Target for this search: a minimum direct gap of 0.808 eV, within 0.070 eV, among 9 crystals of space group I-4m2. Candidates are calculated in turn with PBE in GPAW. Before these calculations, all structures were relaxed with PBEsol. Below, each candidate is listed with its known mean atomic mass.

| candidate | mean atomic mass (u) |
|---|---|
| Al3AsP2 | 36 |
| Al2InSb3 | 89 |
| GaIn2P3 | 65 |
| ScAl2N3 | 23 |
| AlGa2As2P | 58 |
| Al2BP3 | 26 |
| Zr2SiPbO8 | 45 |
| LuTaSi2O8 | 45 |
| Y2MoGeS8 | 50 |

Guiding the choice is a rule from earlier results for crystals of space group I-4m2: as mean atomic mass rises, minimum direct gap mostly falls.

1. For the first candidate, LuTaSi2O8, the minimum direct gap comes out at 3.742 eV.
2. Since the result is above the target, Al2InSb3 is chosen next for its higher mean atomic mass of 89 u. Its result is 0.825 eV.

After two runs, Al2InSb3 gives 0.825 eV, which is close enough to 0.808 eV.